**Adjusting the biaxial strain in the (0001) plane to reach a target in-plane stress in GaInSb2 (R3m)**

For GaInSb2 (R3m), we want to find the biaxial strain in the (0001) plane at which the in-plane stress comes to 2.035 GPa, within 0.200 GPa. We answer this with calculations using LDA in CP2K 2026.2. The settings available to us are limited to -2, -1, +1 and +2 %, so the search has to stay within these values.

The search starts at -2 %, where the result is -2.255 GPa. The value so far is too low. We know that more stretching needs more tensile stress, so the next setting should lie on the side this points to. We try +1 %, which gives 0.973 GPa. A linear estimate from the last two runs puts the target at about +2.0 %. The nearest setting we can use is +2 %, which gives 1.900 GPa. This is within the tolerance, so we stop. In total the search needed three runs.